The lattice parameter a of Pd (fcc) depends on the share of Pd replaced by Ta. The setting at which it reaches 3.899 Å, within 0.001 Å, is located here by calculations with EAM in LAMMPS 22 Jul 2025. It should be understood that results can be obtained solely at 0, 1.85, 3.7 and 6.25 %.

Starting at 6.25 %, one obtains 3.913 Å.

The first run used a setting at one end of the available range, and its result was too high. Only settings on one side therefore remain, and the next run uses 1.85 %, which gives 3.897 Å.

The runs at 1.85 % and 6.25 % enclose the target. At 3.7 %, lying between these settings, the value is 3.903 Å.

The target of 3.899 Å lies between the results for the neighbouring settings 1.85 % and 3.7 %, but neither result is within the tolerance. The closer of the two is 1.85 %, with 3.897 Å. A straight line between the two results reaches the target at about 2.5 %.